**A search among crystals of three elements for a wanted value of effective hole mass**

The question is which of 13 crystals of three elements has an effective hole mass of 0.51 mₑ, within 0.02 mₑ. The effective hole mass was calculated for one candidate at a time, with PBE in GPAW 26.7.0.

Earlier calculations provide the band gap for every candidate, as shown in the following table.

```
candidate,structure,band gap (eV)
AlInS3,R-3,1.246
AlCuS2,I-42d,1.624
LiInTe2,I4/mcm,0.453
Ge3Pb2C5,C2,0.970
Rb3Au3Sb2,R-3m,1.219
Mg5HgO6,P2/m,1.507
In2CdSe4,I-4,0.963
KAuTe5,Ibam,0.444
Ga2CS,R3m,0.944
Si5Ge6Sn,Cm,0.298
LiTeH,Pmc2_1,2.214
ZnHgS2,P3m1,0.428
LiBiO2,I4_1/amd,0.532
```

Among crystals of three elements, a larger band gap has generally gone together with a larger effective hole mass in earlier results. The selection here is guided accordingly.

1. The calculation for ZnHgS2, the first candidate, gives 0.19 mₑ.
2. Since the result is below the target, I chose a crystal with a larger band gap, namely Ge3Pb2C5 (0.970 eV), which gave 0.23 mₑ.
3. That is too low, so the next candidate should have a larger band gap: Mg5HgO6, at 1.507 eV. It gave 1.11 mₑ.
4. A linear estimate from the last two points places the target near a band gap of 1.141 eV. The closest remaining candidate is Rb3Au3Sb2, at 1.219 eV, which yielded 0.50 mₑ.

With this result, the crystal sought has been found, after four runs.